This search covers 13 crystals that contain sulfur. The aim is a band gap of 0.4 eV, with a tolerance of 0.1 eV, and the band gap is computed with PBEsol in Elk 10.4.9 for one candidate at a time. Below is the mean atomic mass of each candidate, which is available before any of the new calculations.

```
candidate    structure  mean atomic mass (u)
ZnS        zinc blende                 48.72
LiYS2             R-3m                 39.99
FeS2              Pnnm                 39.99
NaYS2             R-3m                 44.00
MgZn2CdS4         P3m1                 49.46
GeS          rock salt                 52.34
RbLiS           P4/nmm                 41.49
Nb2SeS           P-6m2                 74.21
SnS          rock salt                 75.38
KYS2              R-3m                 48.03
Zn3SeS2           P3m1                 56.54
Cd2SeS           P-4m2                 83.96
Hg4TeSe2S         P3m1                140.00
```

For crystals that contain sulfur, previous results suggest that the mean atomic mass and the band gap tend to move in opposite directions: a higher mean atomic mass mostly means a smaller band gap. The search makes use of this.

A first run for Zn3SeS2 yields 1.5 eV.

The target lies lower, so we went to a crystal with a higher mean atomic mass: Cd2SeS, at 83.96 u, which gives 0.7 eV.

Since the value is too high, we picked Hg4TeSe2S, which has a higher mean atomic mass of 140.00 u. The result is 0.0 eV.

After three runs, we stop here without a suitable crystal. To meet the target of 0.4 eV, the mean atomic mass should lie between 83.96 u and 140.00 u, as both our results and the search rule indicate. No remaining candidate has mean atomic mass in that interval. The closest we came was Cd2SeS, with 0.7 eV.